**A search over biaxial strain in its plane for the wanted minimum direct gap of As2Se3 (single layer)**

Take As2Se3 (single layer). We change its biaxial strain in its plane until the minimum direct gap is 0.88 eV, within 0.01 eV. The calculations are PBEsol, done in GPAW 26.7.0. There are runs at -1.2, 0, +1.2 and +2.4 %. Those are the only settings we can use.

The first run is at −1.2 %. It gives 0.91 eV.

With the extreme setting yielding an excessive value in the first run, the remaining candidates all lie on a single side. The subsequent calculation at 0 % returns 0.86 eV. We have bracketed 0.88 eV between −1.2 % and 0 %. There is no setting between these two. Neither result is close enough. The best we have is 0 %, at 0.86 eV. Interpolating linearly, the target would sit at about −0.5 %.